Which biaxial strain in the (0001) plane gives Ce2SO2 (P-3m1) a volume per atom of 17.680 Å³, within 0.030 Å³? Calculations with PBEsol in GPAW 26.7.0 will tell us. The runs available to us cover 0, +1, +2 and +3 %, and nothing in between.

The first run, at +3 %, gives 18.317 Å³.

Here is the reasoning. The value is too high, and stretching a crystal usually gives it more volume. Following that, we pick +1 % and get 17.889 Å³.

If the change were linear, the target would be at about 0.0 %. Nearest to that is 0 %, and the run there gives 17.671 Å³.

So we are within the tolerance of the target and can stop here.